### Controlling the density of MgZn7O8 (P3m1) with the biaxial strain in the (0001) plane

Our aim is a density of 5.512 g/cm³ for MgZn7O8 (P3m1), within 0.009 g/cm³, by choosing the biaxial strain in the (0001) plane. We find the right setting through PBEsol calculations done with VASP. The settings open to us are limited to -3, -2, -1 and 0 %, so only these can be considered.

We begin at −1 %, which gives 5.391 g/cm³. We know that stretching a crystal usually lowers its density. With the current value too low, this points to −3 % as the next setting, and the run there gives 5.510 g/cm³. That lies close enough to the target of 5.512 g/cm³, and the search is complete after two runs.